## The pressure at which BaHfH6 (R-3m) reaches the lattice parameter c I was after

Using PET-OMAD-S in UPET, I looked for the pressure at which the lattice parameter c of BaHfH6 (R-3m) equals 19.560 Å to within 0.007 Å. The settings available to me were limited to 0, 1.5, 3 and 6 GPa.

My first run, at 0 GPa, gives 19.631 Å. So far the value was too high. It is well established that pressure usually shortens the lattice parameters, so the next setting to try was 3 GPa, and it gave 19.559 Å. This falls within the tolerance, and I stopped there. Interpolated between the runs, the point of exactly 19.560 Å comes at about 2.96 GPa.